Among 14 crystals that contain lead, find one with an elastic constant C11 of 138.3 GPa to within 10.0 GPa. Each candidate needs its own PBEsol calculation in VASP.

Each candidate's volume per atom is already known from earlier work. Here they are.

```
candidate	structure	volume per atom (Å³)
SrHf2PbO6	Fm-3m	13.802
LiGaPb2O6	P-31m	11.845
ZnPbP2	P-4m2	23.522
Pb5Se3S2	I4/mmm	27.358
Sc2SnPbO6	R3	12.975
MgPbS2	R-3m	21.495
Sc3AlPb	Pm-3m	25.864
Cs2PbCl6	Fm-3m	31.443
Ti3PbB	Pm-3m	15.941
TlPbBr3	cubic perovskite	39.483
CdAg2Pb	Heusler	20.752
NaPb	CsCl type	27.073
ZnPbTe2	R-3m	27.625
TiSnPb2O6	Fm-3m	12.784
```

Among crystals that contain lead, a larger volume per atom mostly goes with a lower elastic constant C11. We use this to choose the next candidate.

We begin with Ti3PbB. It gives 282.5 GPa. The result is above the target. We move to Sc3AlPb, with a larger volume per atom of 25.864 Å³. Its result is 144.9 GPa. Sc3AlPb meets the target with 144.9 GPa. The search took two runs.